Locating the pressure at which Co2Ni2As3P (Pmm2) reaches a target change in volume per atom

Calculations with PBEsol in VASP 6.6.1 determine at which pressure the change in volume per atom of Co2Ni2As3P (Pmm2) comes to -4.900 % within 0.300 %. The available settings are limited to 5, 10, 15 and 20 GPa.

We start at 20 GPa and obtain -8.735 %. Because the first run already sits at the end of the available range and its result is too low, the search continues on the one remaining side with 15 GPa, which yields -6.937 %.

From a straight line through the two most recent runs, the target lies at roughly 9.3 GPa. At 10 GPa, the closest available setting, we find -4.921 %. This value is within the tolerance, which ends the search.